## Which strain along [100] under uniaxial stress gives Si5Ge5SnC (Pm) the required uniaxial stress

The task is to find the strain along [100] under uniaxial stress at which the uniaxial stress of Si5Ge5SnC (Pm) reaches 1.320 GPa, within 0.200 GPa. GFN1-xTB calculations in tblite 0.8.0 provide the answer. We can run calculations only at -2, -1, +1 and +2 %.

A first calculation at -1 % returns -0.961 GPa. The current result is too low, and more stretching needs more tensile stress. The search therefore tries +2 % next and obtains 1.776 GPa.

The results at -1 % and +2 % fall on either side of the target, so we run +1 % in between and obtain 0.917 GPa. This search ends without a qualifying setting. The neighbouring settings +1 % and +2 % bracket the target of 1.320 GPa, and neither falls within the tolerance. The closest result belongs to +1 %, at 0.917 GPa. Linear interpolation between the two results gives about +1.5 % for the target.